**Screening films with (11-20) faces that contain antimony by electron affinity**

Among 8 films with (11-20) faces that contain antimony, we want one whose electron affinity is 3.94 eV, within 0.04 eV. The electron affinity comes from LDA calculations in SIESTA, one crystal at a time. Before these calculations, the structures were relaxed with a different method, PBE.

Here is the band gap for each candidate, taken from earlier calculations.

\begin{tabular}{lrrr}
\hline
candidate & crystal structure & film & band gap (eV) \\
\hline
GaInSbAs(11-20) & R3m & 8.8 Å & 0.7 \\
AuGe2SbTe5(11-20) & P3m1 & 4.2 Å & 0.3 \\
Al4GaSb5(11-20) & R3m & 4.4 Å & 1.4 \\
Ga2InSbAs2(11-20) & P3m1 & 4.3 Å & 1.3 \\
GaIn2Sb2As(11-20) & P3m1 & 9.0 Å & 0.8 \\
Al2InSb2As(11-20) & P3m1 & 6.6 Å & 0.3 \\
Ga2SbAs(11-20) & R3m & 6.4 Å & 0.2 \\
SrTiNi2Sb2(11-20) & R3m & 4.3 Å & 0.4 \\
\hline
\end{tabular}

Among films with (11-20) faces that contain antimony, the electron affinity is mostly smaller where the band gap is larger. This is known from earlier results. We choose candidates with it in mind. The search begins with Ga2SbAs(11-20), which gives 4.76 eV. The value is above the target. So the next crystal should have a larger band gap. GaIn2Sb2As(11-20) has 0.8 eV, and it gives 4.06 eV. This is too high. So we pick a crystal with a larger band gap: Ga2InSbAs2(11-20), with 1.3 eV. It gives 3.88 eV. The search ends here without a match. From the results so far and the search rule, the wanted crystal should have a band gap between 0.8 eV and 1.3 eV. No untried candidate lies in that range. The closest result was for Ga2InSbAs2(11-20), with 3.88 eV.